A screen of crystals that contain tantalum for a chosen minimum direct gap

Using rev-vdW-DF2 in CP2K, the minimum direct gap was computed candidate by candidate to find, among 9 crystals that contain tantalum, one at 3.4 eV within 0.1 eV. Values of the mean nearest-neighbour distance from earlier calculations were available for all candidates and are given below.

| candidate | structure | mean nearest-neighbour distance (Å) |
|---|---|---|
| Li2TaNbS6 | Pmc2_1 | 2.410 |
| TaNbAg2S6 | Pmc2_1 | 2.394 |
| Ba2TaBiO6 | C2/m | 2.182 |
| K2TaNbO6 | P4/mmm | 2.165 |
| KTaO3 | cubic perovskite | 2.158 |
| Ta2O5 | Cmcm | 1.886 |
| TaNbCu2S6 | Pmc2_1 | 2.297 |
| TaPb2BiO6 | C2/m | 2.142 |
| Sr2TaGaO6 | Fm-3m | 2.142 |

Earlier results for crystals that contain tantalum showed that those with a larger mean nearest-neighbour distance mostly had a smaller minimum direct gap. This trend guided the choice of candidates.

For KTaO3, calculated first, the minimum direct gap came out as 2.9 eV.

This result was too low, so a crystal with a smaller mean nearest-neighbour distance was taken next: TaPb2BiO6, with 2.142 Å, gave 2.3 eV.

The calculation for TaPb2BiO6 departed from the rule of thumb and moved the result away from the target, showing that more than the mean nearest-neighbour distance mattered. We continued the search. To raise the result, we selected Ta2O5, whose mean nearest-neighbour distance of 1.886 Å was smaller, and obtained 3.4 eV.

The result met the target of 3.4 eV within the tolerance, and this crystal was taken as the one sought.